**Strain along [0001] under uniaxial stress as a handle on the mean nearest-neighbour distance of SiGe7 (P3m1)**

What we want is the strain along [0001] under uniaxial stress at which SiGe7 (P3m1) has a mean nearest-neighbour distance of 2.414 Å, give or take 0.003 Å. To find it, we run PET-OMAD-S calculations in UPET 0.3.1. Here the choice is fixed in advance: a run is possible at -4.5, -3, -1.5 and 0 % and at no other setting.

The first run, at 0 %, gives 2.430 Å. Here is the reasoning. The value is too high, and stretching a crystal usually moves its atoms apart. Following that, we pick −3 % and get 2.406 Å. From a linear estimate based on the last two runs, the target should be near −2.0 %, so the next run is at −1.5 %, the nearest available, giving 2.420 Å. Between −3 % and −1.5 % the result crosses 2.414 Å, but those are neighbouring settings and neither lands within the tolerance. We stop here. The best we have is −1.5 %, giving 2.420 Å, and a linear estimate puts the crossing at about −2.1 %.